The question here is which of 11 crystals of space group Imm2 has a transverse speed of sound of 2.8 km/s, within 0.1 km/s. The transverse speed of sound is calculated one candidate at a time with SevenNet-l3i5 in SevenNet 0.13.0. Before the search starts, the mean atomic mass of each candidate is known. The values are given below.

```
candidate   mean atomic mass (u)
TiTaVC3                       53
FeCoNi                        58
AlIn2SbAs2                    88
Zn3Sn2O5                      51
ZrHfTi2VN5                    49
YSc2In2N5                     48
In8Sb6AsP                    110
Mg2Hg3S5                      81
Co3Pd                         71
NbIr2RuO8                     59
Ag7AuSn                      119
```

Among crystals of space group Imm2, the transverse speed of sound has mostly been found to decrease as the mean atomic mass becomes higher in earlier results, so this helped decide which candidate to try next.

YSc2In2N5 is calculated first, with a result of 3.8 km/s.

The result lies above the target, so Co3Pd is tried next, as its mean atomic mass is higher (71 u). It gives 2.5 km/s.

A linear estimate points to a mean atomic mass of about 66 u. Among the remaining crystals, NbIr2RuO8 is closest (59 u). For it, 2.7 km/s is found.

The result is within the tolerance, which means this crystal is the answer, found after three runs.